**Search among sheets that contain chromium for a target electron affinity**

Target: an electron affinity of 4.703 eV (within 0.030 eV) among 8 sheets that contain chromium. Candidates are calculated one at a time with r2SCAN+rVV10 using VASP 6.6.1. The table lists the band gap of every candidate, taken from earlier calculations.

| candidate | form | band gap (eV) |
|---|---|---|
| CrBr3 | single layer | 2.2 |
| CrCl3 | 2 layers | 2.4 |
| CrCoS2Br2 | single layer | 0.7 |
| CrPS4 | single layer | 1.4 |
| CrClO | 3 layers | 1.5 |
| CrH2O2 | single layer | 1.1 |
| CrSBr | single layer | 1.0 |
| VCrP2Se8 | single layer | 0.3 |

Among sheets that contain chromium, a larger band gap has mostly gone with a smaller electron affinity in earlier results. The choice of the next candidate relies on this, within sheets that contain chromium only. The search begins with VCrP2Se8, whose electron affinity comes out at 5.132 eV. The next candidate, CrCoS2Br2, has a larger band gap of 0.7 eV and gives 5.684 eV. With CrCoS2Br2, the result moved the wrong way despite its band gap. Other factors play a part, and the search goes on. The next candidate, CrPS4, has a larger band gap of 1.4 eV and gives 4.703 eV. The value lies within the tolerance, so this crystal is the answer to the search.